Among 14 point defects in crystals that contain germanium, we look for a maximum gap near the Fermi level of 3.6 eV, within 0.1 eV. The maximum gap near the Fermi level of each candidate is calculated in turn, with PBEsol in Quantum ESPRESSO. Before starting, it helps to look at what is already known. The distance to the site's neighbours of each candidate has been calculated before and is given below.

| candidate | crystal structure | defect | mean distance to neighbours (Å) |
|---|---|---|---|
| CaGeN2 | I-42d | Ga-doped, cell of 32 atoms | 1.940 |
| GeSnO4 | Cmmm | In-doped, cell of 24 atoms | 2.130 |
| Ge3N4 | Fd-3m | O-doped, cell of 28 atoms | 2.066 |
| CdCu2GeS4 | Pmn2_1 | 6.25% Br | 2.626 |
| GeC3O8 | C2 | 6.25% N | 1.458 |
| GeC | zinc blende | Al-doped, cell of 32 atoms | 2.001 |
| GeO2 | I4_1/amd | S-doped, cell of 30 atoms | 2.219 |
| Si2Ge3SnN8 | Imm2 | B-doped, cell of 28 atoms | 2.040 |
| Na2GeO3 | Cmc2_1 | B-doped, cell of 36 atoms | 1.486 |
| SiGeO4 | P2_1/c | 25% In | 2.054 |
| Si2GeN4 | Pm | Se-doped, cell of 28 atoms | 2.282 |
| Sc2SiGeO7 | Cm | 7.14% N | 1.724 |
| HfTi2GeO8 | P3 | 4.17% N | 1.952 |
| HfGe2SnO8 | I-4 | 12.5% F | 2.079 |

We can use what is known about point defects in crystals that contain germanium. In earlier results, those with a larger distance to the site's neighbours mostly had a smaller maximum gap near the Fermi level, and we choose the next candidate accordingly.

1. Our first calculation is for Al-doped GeC, with a result of 1.5 eV.
2. That is too low, so we turn to a crystal with a smaller distance to the site's neighbours: GeC3O8 with 6.25% N, with 1.458 Å. It gives 3.5 eV.

So this crystal fits the target within the tolerance, and we stop here.